At which biaxial strain in the (11-20) plane does the band gap of YAl5N6 (P3m1) reach 2.397 eV, within 0.008 eV? This is answered by calculations with PBE in VASP. The possible settings for a run are limited to 0, +1.5, +3 and +4.5 %, so the answer has to be found among these values.

The first run, at 0 %, gives 2.550 eV.

The value obtained at the extreme setting used first is too high. This leaves only the settings on one side to be examined, beginning with +1.5 %, for which the calculation gives 2.528 eV.

The change was in the right sense but too small. A run further along, at +4.5 %, returns 2.394 eV.

The deviation from the target is now within the tolerance. The search therefore ends after three runs.

Interpolation between the calculated points suggests that 2.397 eV is met exactly at about +4.43 %.